We seek the shear strain between [110] and [001] at which InN (zinc blende) has a mean nearest-neighbour distance of 2.1550 Å. A deviation of 0.0006 Å is accepted. The mean nearest-neighbour distance is calculated with PBEsol, using the unnamed code. Only the settings 0, +2.25, +4.5 and +6.75 % can be computed. Values between them are not available.

The first setting is +4.5 %. It gives 2.1503 Å. The value is below the target. The direction to move is not yet known, so we try 0 %. The result is 2.1592 Å. Drawing a straight line through the last two points, we expect the target near +2.1 %. The run at +2.25 %, the nearest setting, gives 2.1547 Å. The result is close enough to 2.1550 Å. The search is complete after three runs.